## A search among crystals that contain cadmium for a crystal with a given effective electron mass

This search looks among 16 crystals that contain cadmium for one whose effective electron mass is 0.41 mₑ within 0.02 mₑ, calculating candidates one by one with PBEsol in GPAW 26.7.0. Before these calculations, the structures had been relaxed with PBE. For each candidate, the minimum direct gap has already been calculated, and these values are collected in the following table.

| candidate | minimum direct gap (eV) |
|---|---|
| ZrCdB2O6 (R-3) | 4.2 |
| In2CdO4 (spinel) | 0.9 |
| CdPbF4 (P4/mmm) | 3.4 |
| ZnCdSn2O4 (Pm) | 0.8 |
| CdPb3Te3S (Pmm2) | 0.9 |
| MgCd3Te2Se2 (P3m1) | 0.3 |
| Mg3CdTe3S (Pmm2) | 1.3 |
| Zn2Cd2SeS3 (Pm) | 0.7 |
| MgCd3S4 (Amm2) | 1.3 |
| MgGa4CdO8 (F-43m) | 2.1 |
| MgCdGe2O6 (R3) | 2.2 |
| Mg2Cd2TeSe3 (Pmm2) | 0.9 |
| CdSO4 (Pmn2_1) | 3.0 |
| ZnCdSn2O6 (R3) | 1.1 |
| CdZnS2 (P3m1) | 1.1 |
| CdCO3 (R-3c) | 3.5 |

Earlier results for crystals that contain cadmium show that those with a larger minimum direct gap mostly have a larger effective electron mass, and this guided the choice of candidates.

We begin with CdZnS2, which gives 0.13 mₑ. To raise the result, we choose a crystal with a larger minimum direct gap, CdSO4 at 3.0 eV, which gives 0.42 mₑ. Its value matches the target of 0.41 mₑ within the tolerance, so this crystal is the one the search was looking for.